Here the aim is to find, among 10 crystals of space group P2_1/m that contain tin, one with a density of states near the Fermi level of 0.33 states/eV per atom, within 0.01 states/eV per atom. The calculations use PBEsol in GPAW and cover one candidate at a time.

For each candidate, the known mean atomic mass is listed below.

```
candidate  mean atomic mass (u)
AuSn                        158
In2CuSn                     103
CuAg2Sn                      99
InAg2Sn                     112
CuAu2Sn                     144
NiPdSn2                     101
Hf2SiSn                     126
Ge3Sn                        84
Ag2PdSn                     110
CuPd2Sn                      99
```

Earlier work on crystals of space group P2_1/m that contain tin gives a rule. A higher mean atomic mass mostly means a higher density of states near the Fermi level. The search follows this rule.

The search begins with CuAg2Sn, which gives 0.25 states/eV per atom. Since this is too low, InAg2Sn is chosen next. Its mean atomic mass, 112 u, is higher. It gives 0.33 states/eV per atom. This is the crystal that was looked for. The search ends here.